We look for the pressure that brings the band gap of MnI2 (CdI2 type) to 0.18 eV, with a tolerance of 0.04 eV, using LDA calculations in CP2K 2026.2. The set of available settings is limited to 0, 2, 4, 6 and 8 GPa.

A first run at 6 GPa yields 0.33 eV. This is too high. With only one run it is not clear which way to go, so a second run is made at 4 GPa. It gives 0.50 eV. From a straight line through the two most recent points, the target lies near 7.8 GPa. At 8 GPa, the nearest available setting, the result is 0.18 eV. The target of 0.18 eV is met within the tolerance, and the search ends here.